Search for a target formation energy among crystals of space group Cm that contain sulfur

Among 10 crystals of space group Cm that contain sulfur, one is sought whose formation energy equals -0.374 eV/atom within 0.020 eV/atom. Each candidate is calculated in turn with rev-vdW-DF2 in VASP.

The following table gives the known mean atomic mass of every candidate.

```
candidate     mean atomic mass (u)
Bi3SbS8                      83.77
Bi3SbTe3SeS2                127.46
WMoS4                        68.01
In6Se5S                      92.99
Mo4Te5SeS2                   97.07
MoSn2Se3S3                   74.05
Al6Se5S                      49.07
Ga6Se5S                      70.44
GaInSeS                      73.89
Sn8TeS7                      81.36
```

Earlier results for crystals of space group Cm that contain sulfur indicate that the mean atomic mass and the formation energy mostly rise together. Candidates with a higher mean atomic mass are therefore expected to have a higher formation energy. The search begins with Sn8TeS7, and the calculation gives -0.535 eV/atom. The result lies below the target, so the search turns to Mo4Te5SeS2, whose mean atomic mass of 97.07 u is higher. Its calculated value is -0.468 eV/atom. A straight line through the last two results places the target at a mean atomic mass of about 119.11 u. Of the remaining candidates, Bi3SbTe3SeS2 comes nearest, with 127.46 u, and it gives -0.290 eV/atom. The interval from 97.07 u to 127.46 u is where, according to the results and the guiding rule, the mean atomic mass of the wanted crystal should lie. None of the candidates not yet computed falls inside it, and the search therefore ended without a result. Its closest approach was Bi3SbTe3SeS2, at -0.290 eV/atom.